Which pressure brings the density of CoPtO2 (R-3m) to 11.41 g/cm³, within 0.01 g/cm³? Calculations with PET-OMat-S in UPET can answer this. It should be said that the calculations are restricted to 0, 1.5, 3 and 4.5 GPa.

At 0 GPa, the calculation gives 11.32 g/cm³. Because pressure raises the density, and the current value is too low, the appropriate next step is 1.5 GPa. The run there gives 11.41 g/cm³. That is close enough to the target of 11.41 g/cm³, and the search concludes after two runs.